Among 16 crystals of three elements, which has a volume per atom of 16.6 Å³, within 0.8 Å³? We calculate the volume per atom for one candidate after another with PET-MAD-S 1.6 in UPET. For all candidates, the mean atomic mass is available beforehand:

<table>
<tr><th>candidate</th><th>mean atomic mass (u)</th></tr>
<tr><td>NaCaBr3 (cubic perovskite)</td><td>60.6</td></tr>
<tr><td>SrHgN (P4_2/mmc)</td><td>100.7</td></tr>
<tr><td>HfTi2N3 (Immm)</td><td>52.7</td></tr>
<tr><td>TiWO4 (Pmma)</td><td>49.3</td></tr>
<tr><td>AuSn2Bi (P-3m1)</td><td>160.8</td></tr>
<tr><td>Si12GeC3 (I-4m2)</td><td>27.9</td></tr>
<tr><td>MgZn2Te3 (P3m1)</td><td>89.6</td></tr>
<tr><td>Sn3TeS2 (P-3m1)</td><td>91.3</td></tr>
<tr><td>VFeSb (half-Heusler)</td><td>76.2</td></tr>
<tr><td>TaVSe5 (P-1)</td><td>89.5</td></tr>
<tr><td>Ti3Ta5C4 (P3m1)</td><td>91.4</td></tr>
<tr><td>Pb3TeSe2 (C2/c)</td><td>151.2</td></tr>
<tr><td>TiPbS3 (cubic perovskite)</td><td>70.2</td></tr>
<tr><td>ZrMoO5 (Pm)</td><td>38.2</td></tr>
<tr><td>BaZn2Si2 (Imm2)</td><td>64.9</td></tr>
<tr><td>Li8PtO6 (R-3)</td><td>23.1</td></tr>
</table>

In earlier results for crystals of three elements, crystals with a higher mean atomic mass mostly have a larger volume per atom. This rule, which applies to crystals of three elements, directs the search. For NaCaBr3, the first candidate, the calculation gives 35.8 Å³. The value exceeds the target, so the choice moves to a lower mean atomic mass. Si12GeC3 (27.9 u) gives 16.1 Å³. The search therefore ends with this crystal.